## Films that contain silicon: selection by work function

This section searches 14 films that contain silicon for a crystal with a work function of 3.933 eV, allowing a deviation of 0.080 eV. Calculations with LDA in VASP are carried out for one candidate after another. Earlier calculations give the mean nearest-neighbour distance of each candidate, as listed in the following table.

| candidate | crystal structure | film | mean nearest-neighbour distance (Å) |
|---|---|---|---|
| TiCoNi2Si2(010) | Pmc2_1 | 13.7 Å | 2.28 |
| SrSi2(110) | I4_1/amd | 6.1 Å | 2.58 |
| SrSi(100) | Cmcm | 4.7 Å | 2.70 |
| Ni2PdPtSi2(11-20) | P3m1 | 5.8 Å | 2.31 |
| TiSiGe(010) | Fdd2 | 4.3 Å | 2.47 |
| ZrVSi2(100) | Pmn2_1 | 7.3 Å | 2.44 |
| Si2Sn(110) | I4_1/amd | 8.7 Å | 2.48 |
| Ru5Si3(100) | Pbam | 10.4 Å | 2.38 |
| Ta2W3MoSi3(010) | – | 9 Å, Mo at the surface | 2.50 |
| TiSi2(100) | Fddd | 5.9 Å | 2.44 |
| Hf2Si(100) | I4/mcm | 12.9 Å | 2.67 |
| LaMgSi(110) | I4_1md | 4.6 Å | 2.70 |
| SrAg2Si2(100) | I4/mmm | 4.3 Å | 2.54 |
| PtSi(010) | Pnma | 7.2 Å | 2.36 |

Earlier results for films that contain silicon indicate that the mean nearest-neighbour distance and the work function mostly move in opposite directions. Candidates with a larger mean nearest-neighbour distance are therefore expected to have a smaller work function. Starting with SrSi2(110), the search obtains a work function of 3.556 eV. This is too low, so the next candidate should have a smaller mean nearest-neighbour distance: Ta2W3MoSi3(010), with 2.50 Å. It gives 4.412 eV. A straight line through the last two results places the target at a mean nearest-neighbour distance of about 2.54 Å. Of the remaining candidates, SrAg2Si2(100) comes nearest, with 2.54 Å, and it gives 3.896 eV. This crystal meets the target of 3.933 eV within the tolerance, and the search ends after three runs.